### The strain along [1-100] under uniaxial stress that gives BN (P6_3/mmc) a chosen volume per atom

At which strain along [1-100] under uniaxial stress does the volume per atom of BN (P6_3/mmc) come to 9.03 Å³, within 0.01 Å³? Calculations with rVV10 in Quantum ESPRESSO answer this. Only the settings -1.5, -0.75, 0, +0.75 and +1.5 % are available for this search.

Starting at 0 %, the calculation gives 9.14 Å³. So far the result is too high, and stretching a crystal usually gives it more volume. The next run therefore uses -0.75 % and yields 9.09 Å³. By a linear estimate from the last two runs, the target lies at about -1.65 %. At the nearest setting, -1.5 %, the result is 9.03 Å³. This meets the target of 9.03 Å³ within the tolerance, so no further run follows.